The task is to find the share of Ti replaced by Nb for which the entropy at 298 K of TiC (rock salt) equals 15.45 J/(K·mol of atoms), allowing 0.30 J/(K·mol of atoms). Runs are done with PBEsol in Quantum ESPRESSO. We are restricted to 0, 25, 50, 75 and 100 %. Any other setting cannot be run.

The first calculation, at 25 %, comes out at 13.46 J/(K·mol of atoms). Since the value is too low and one run cannot show the trend, a run at 0 % follows. It gives 11.84 J/(K·mol of atoms).

Drawing a straight line through the last two points puts the target near 56 %. The closest setting on offer is 50 %. Result: 14.58 J/(K·mol of atoms). The last two runs, joined by a straight line, meet the target at roughly 66 %. Using 75 %, the nearest available, gives 15.56 J/(K·mol of atoms). This is close enough to 15.45 J/(K·mol of atoms), so the search ends here, after four runs.